# Search for the biaxial strain in the (001) plane that yields a target strain normal to the plane in Zn3Cd2TeSe4 (Imm2)

The biaxial strain in the (001) plane at which the strain normal to the plane of Zn3Cd2TeSe4 (Imm2) reaches -3.033 %, within 0.300 %, is determined from Stillinger-Weber calculations performed with LAMMPS. Calculations were restricted to -3, -1.5, +1.5 and +3 %.

The first run, at -1.5 %, gives 1.562 %.

Because a crystal that is stretched in a plane usually gets thinner across it and the current value was too high, +3 % was chosen for the next run, giving -3.006 %.

With this value, the target of -3.033 % is reached within the tolerance after two runs, and the search was stopped.